Out of 9 crystals of space group I4/m, which one has a maximum lasting d-shell moment of 0.422 μB (within 0.100 μB)? To find out, we calculated the maximum lasting d-shell moment for the candidates one after the other, using PBEsol+DMFT in w2dynamics. We did not relax the structures in this step. They had already been relaxed with r2SCAN. The calculations assume a paramagnet at 600 K.

We start from the maximum instantaneous d-shell moments of the candidates, which were calculated before:

| candidate | max. instantaneous moment of a d shell (μB) |
|---|---|
| CrPd4 | 4.31 |
| V5S4 | 1.86 |
| CrNi4 | 2.31 |
| CrPt4 | 3.70 |
| Ti5Se4 | 1.65 |
| AlPd4 | 0.68 |
| Sr2ZrNbO6 | 1.47 |
| Sr2CaRuO6 | 2.10 |
| TiAu4 | 1.69 |

For crystals of space group I4/m, a larger maximum instantaneous d-shell moment usually goes along with a larger maximum lasting d-shell moment, based on earlier results. This helped us choose the next candidate. We started with CrPd4, which gives 4.195 μB. Since this is too high, the next candidate should have a smaller maximum instantaneous d-shell moment. We chose Sr2ZrNbO6 (1.47 μB) and got 0.343 μB. Since this is within the tolerance of the target, we can stop here.